Among 12 crystals that contain aluminium, which one has a formation energy of -0.537 eV/atom (within 0.100 eV/atom)? We compute candidates singly with PBEsol in VASP.

For each candidate, the table gives the volume per atom known from earlier calculations.

| candidate | structure | volume per atom (Å³) |
|---|---|---|
| Y3Al2InN6 | Cm | 14.264 |
| AlPO4 | I-4 | 15.766 |
| MgScZnAl3O8 | R3m | 10.077 |
| ScHf4AlN2 | P-6m2 | 16.276 |
| TiAlBi2O6 | P4/mmm | 11.377 |
| AlCd2AgTe4 | I-42m | 32.039 |
| Al2Ga3InSb6 | P3m1 | 29.856 |
| Mg2AlTlCl8 | Cmmm | 25.753 |
| Al2NiCu2Ag3 | Amm2 | 13.982 |
| LiAlGeO4 | I-4 | 12.198 |
| Al7GaP8 | R3m | 20.427 |
| Al4GaIn5As6P4 | Pm | 24.328 |

We let earlier results guide the choice: for crystals that contain aluminium, the formation energy is mostly higher where the volume per atom is larger.

The search begins with TiAlBi2O6 and obtains -2.111 eV/atom. The result falls short of the target. Next comes Al4GaIn5As6P4, whose volume per atom is larger at 24.328 Å³, and it yields -0.300 eV/atom. A straight line through the last two results places the target at a volume per atom of about 22.633 Å³. Among the remaining candidates, Al7GaP8 comes nearest, with 20.427 Å³, and gives -0.552 eV/atom. That matches the target -0.537 eV/atom within the tolerance, and the search stops at this crystal after three runs.